Which of these 9 crystals of space group I4/mcm comes to a band gap of 4.494 eV, within 0.200 eV? Each is calculated in turn with r2SCAN using VASP 6.6.1. Known from earlier work, the formation energy of each candidate is shown below.

```
candidate,formation energy (eV/atom)
AlGaTe2,-0.340
YScO3,-3.696
Co2B,-0.207
Na3SeO4F,-1.770
Al2Cu,-0.160
K3SeO4F,-1.877
CaSnO3,-2.468
NiMo2,0.101
SrHfO3,-3.745
```

Within crystals of space group I4/mcm, earlier results link a higher formation energy to a smaller band gap in most cases. This points the search to the next candidate.

Starting with CaSnO3, we obtain a band gap of 3.066 eV. The last value is too low. A lower formation energy points to YScO3, at −3.696 eV/atom, which gives 3.438 eV. Since the value falls short of the target, SrHfO3 follows, with a lower formation energy of −3.745 eV/atom. It yields 4.653 eV. The result for SrHfO3, 4.653 eV, meets the target of 4.494 eV after three runs.